Finding the biaxial strain in the (001) plane at which RbCaInP2 (P-4m2) reaches a target band gap

The aim is to find the biaxial strain in the (001) plane at which RbCaInP2 (P-4m2) has a band gap of 0.70 eV, to within 0.01 eV. The runs use PBEsol in VASP 6.6.1. The choice is limited to -2.4, -1.2, 0, +1.2 and +2.4 %. Settings in between can't be run.

The first run, at -2.4 %, gives 0.92 eV. Too high on the first run, at the edge of the range. Only one direction is left to search. With 0 %, the result is 0.81 eV. A straight line through the last two runs reaches the target at about +2.4 %. The nearest available setting is +2.4 %, which gives 0.70 eV. That is within the tolerance, so the search stops here.